To find which of 12 crystals that contain oxygen has a mean nearest-neighbour distance within 0.0100 Å of 2.0195 Å, I calculated the candidates in turn with SevenNet-l3i5, using SevenNet 0.13.0.

The table below gives the mean atomic mass of each candidate, known before the search.

```
candidate   structure  mean atomic mass (u)
GaAgO2       P6_3/mmc                    52
BaCaZrNbO6      F-43m                    46
LuMg2TaO6      P4/mmm                    50
MgZn2CdO4          Cm                    41
CsLiCrO4        F-43m                    37
Sr2TiPbO6        Amm2                    53
AlInCu2O4        P2/m                    42
MgCd3O4          Amm2                    53
ScInSiGeO7         C2                    34
TiWO5          Pmn2_1                    45
CaHf2PbO6        P4mm                    70
MnSnO3            R32                    44
```

Earlier results for crystals that contain oxygen show that those with a higher mean atomic mass mostly have a larger mean nearest-neighbour distance, so I used that to guide my choice.

The first candidate was BaCaZrNbO6. Its mean nearest-neighbour distance is 2.2304 Å. That was too high. I tried ScInSiGeO7 next, with a mean atomic mass of 34 u, which is lower, and found 1.7737 Å. Joining the last two results with a straight line, I expected the target at a mean atomic mass of roughly 40 u. So I took MgZn2CdO4 (41 u) and got 2.0237 Å. So this is the crystal I was looking for, and I stopped after three runs.